The task is to find a biaxial strain in the (001) plane for Ba3HfSn2O9 (P4/mmm). At that biaxial strain in the (001) plane, the minimum direct gap should be 2.56 eV, within 0.02 eV. Calculations with r2SCAN in VASP 6.6.1 answer this. The settings at which a calculation may be performed are restricted to -3, -2, -1 and 0 %.

At -3 %, the first run yields 2.89 eV. The first value was too high. It came from a setting at the end of the range. Every other setting lies on the same side. We try -1 % and get 2.67 eV. A straight line through the last two runs reaches the target at about 0.0 %. The nearest available setting is 0 %. It gives 2.56 eV. This meets the target. The setting is 0 %, and the value is 2.56 eV.